## Screening of crystals of four elements for a wanted minimum direct gap

Among 13 crystals of four elements, one with a minimum direct gap of 1.693 eV, within 0.100 eV, is sought. The minimum direct gap is calculated for one candidate after another with HSE06@PBE in GPAW. Structures relaxed previously with r2SCAN were used for these calculations. Each candidate is listed below with its mean atomic mass, known in advance.

```
candidate     structure  mean atomic mass (u)
CsSnI2Br           Pmmm                   117
Zn2Al3GaO8           Cm                    29
Sr2AlBiO6         Fm-3m                    51
Mg2SiSnN4            C2                    31
Al2Ga2GeO8         C2/m                    30
Al2InAs2P          Imm2                    58
Cs2PdPt2Se4        Fmmm                   120
CsPbIF2          P4/mmm                   101
Mg2CdWSe6          Imm2                    82
LiHf2BiO6         Fm-3m                    67
LaZrNO2      I2_12_12_1                    55
Li5PS4Cl2          Amm2                    22
ZnCd2HgS4            Pm                    77
```

The choice is guided by earlier results for crystals of four elements, in which those with a higher mean atomic mass mostly have a smaller minimum direct gap.

A minimum direct gap of 1.129 eV is obtained for the first candidate, Mg2CdWSe6. As the value is too low, LiHf2BiO6 is calculated next, its mean atomic mass being lower at 67 u. The result is 2.457 eV. A mean atomic mass of about 76 u is estimated for the target by a straight line through the last two points. ZnCd2HgS4, with 77 u, comes nearest and yields 1.718 eV. The target value of 1.693 eV is reached with this crystal, after three runs in total.